**A search over films that contain platinum for a chosen value of net spin moment per atom**

We have 13 films that contain platinum and want one with a net spin moment per atom of 1.732 μB, allowing 0.070 μB. Calculations with PBEsol in GPAW are made for one candidate at a time. The crystal structures used here had been relaxed beforehand with PBE.

We start from values of density of states near the Fermi level that were already calculated for every candidate:

```
candidate       crystal structure                     film  DOS within 0.2 eV of the Fermi level (states/eV per atom)
Fe3Pt2Os3(111)                  –   9 Å, Os at the surface                                                        1.1
AlCo2Pt(110)                    –   8 Å, Pt at the surface                                                        1.3
Ni3CuPt2(110)                   –  12 Å, Cu at the surface                                                        1.5
FePt(10-10)                  R-3m                    4.7 Å                                                        0.9
Ti4PtSi3(001)                   –  10 Å, Pt at the surface                                                        1.0
CoPt(11-20)                  R-3m                    6.8 Å                                                        1.4
Fe3Co2Pt(100)                P2/m                    6.3 Å                                                        0.7
Ni3Pt(111)                      –   8 Å, Pt at the surface                                                        1.7
Fe3Pt(111)                      –   9 Å, Fe at the surface                                                        1.2
Pd2Pt2Ru(100)                   –   8 Å, Ru at the surface                                                        1.6
FeNi6Pt(111)                    –   8 Å, Fe at the surface                                                        1.4
NiPt(110)                       –  12 Å, Pt at the surface                                                        1.6
Fe3CoPt(0001)                   –   8 Å, Pt at the surface                                                        0.9
```

Earlier results for films that contain platinum show that those with a higher density of states near the Fermi level mostly have a smaller net spin moment per atom. We use this to guide the choice.

1. The search opens with NiPt(110). Its net spin moment per atom is 0.572 μB.
2. This is too low, so we turn to a crystal with a lower density of states near the Fermi level: Ti4PtSi3(001), whose density of states near the Fermi level is 1.0 states/eV per atom. It gives 0.000 μB.
3. For Ti4PtSi3(001), the result went the wrong way despite the rule of thumb. Clearly the density of states near the Fermi level does not decide everything, and the search goes on. We fall short of the target, so the next candidate is Fe3Co2Pt(100), with a lower density of states near the Fermi level of 0.7 states/eV per atom. Its result is 2.110 μB.
4. The result is above the target. We therefore try FePt(10-10), with a higher density of states near the Fermi level of 0.9 states/eV per atom, and obtain 1.721 μB.

This value is within the tolerance, so this crystal is the one we wanted.